**Matching a wanted estimated Vickers hardness within a set of crystals that contain phosphorus**

We search among 12 crystals that contain phosphorus for one with an estimated Vickers hardness of 5.22 GPa. A difference of 0.06 GPa is allowed. Each candidate is calculated in turn with PBE in GPAW 26.7.0. We already have the formation energy for all candidates from earlier calculations. They are listed below.

```
candidate  structure  formation energy (eV/atom)
Al4As3P           Pm                       -0.25
B3P2N           Imm2                       -0.35
Al2AsP        P2_1/m                       -0.28
Al2InP3         P3m1                       -0.48
In2BAsP2        Imm2                       -0.09
Al4AsP3        P-43m                       -0.59
Ga3As2P         P3m1                       -0.36
AlGaSbP         Pmm2                       -0.28
Al2SbP          P3m1                       -0.32
InP         wurtzite                       -0.25
AlP         wurtzite                       -0.63
Al2AsP         P-4m2                       -0.55
```

We choose the next candidate with a rule from earlier results. For crystals that contain phosphorus, the estimated Vickers hardness is mostly lower when the formation energy is higher.

We start with Al2AsP (P-4m2). The result is 6.52 GPa.

The value is above the target. Next comes Al2InP3, whose formation energy is higher at -0.48 eV/atom. The result is 6.14 GPa.

A linear estimate through the two most recent results gives a formation energy of about -0.31 eV/atom. Of the candidates still available, Al2SbP lies nearest at -0.32 eV/atom, and its result is 5.26 GPa.

This crystal meets the target of 5.22 GPa. The search ends after three runs.